Finding the pressure that gives Sb2O5 (P2_1/c) a chosen minimum direct gap

We want the pressure that brings the minimum direct gap of Sb2O5 (P2_1/c) to 2.13 eV, to within 0.02 eV. Calculations with HSE06@PBE in GPAW are used to find it. The crystal structures were relaxed beforehand with r2SCAN, a different method from the one used for these values. The workflow can run calculations only at 0, 2.5, 5 and 10 GPa.

The search begins with a run at 0 GPa, which gives 1.89 eV.

With the first result too low and the first setting already at the edge of the range, there is only one direction left to search. Running 2.5 GPa next gives 2.01 eV.

The linear estimate from the last two runs is about 5.0 GPa, so the next run is at 5 GPa, the nearest available setting. It gives 2.13 eV.

Since this is close enough to 2.13 eV, within the tolerance, no further runs are needed. The search took three runs in total.